Our goal here is a strain normal to the plane of 1.16 % for Ti2NbVN4 (R3m), within 0.20 %. We vary the biaxial strain in the (10-10) plane and calculate each setting with PBEsol in Quantum ESPRESSO. The runs are limited to -3, -1.5, +1.5 and +3 %, and nothing in between.

At +1.5 %, our first calculation gives -1.14 %. Right now we are too low. Here the physics helps: a crystal that is stretched in a plane usually gets thinner across it. That points us to -1.5 %, which gives 1.22 %. We are within the tolerance now, so we can stop. In total it takes two runs.